For AgAu3 (C2/m), the question is which thickness of a film with (010) faces brings the mean nearest-neighbour distance to 2.720 Å within 0.003 Å. Calculations with EAM in LAMMPS 22 Jul 2025 were used to find out. It should be said that runs could only be carried out at 4.3, 5.7, 7.2 and 8.6 Å, and no intermediate settings were considered.

At 7.2 Å, the first calculation gives 2.731 Å. As the value is too high and the right direction is not yet known, the next run was at 4.3 Å. It gives 2.672 Å. The results at 4.3 Å and 7.2 Å are on either side of the target, so 5.7 Å was chosen next. This gives 2.718 Å. Since this is within the tolerance, the search stopped at this point, having taken three runs.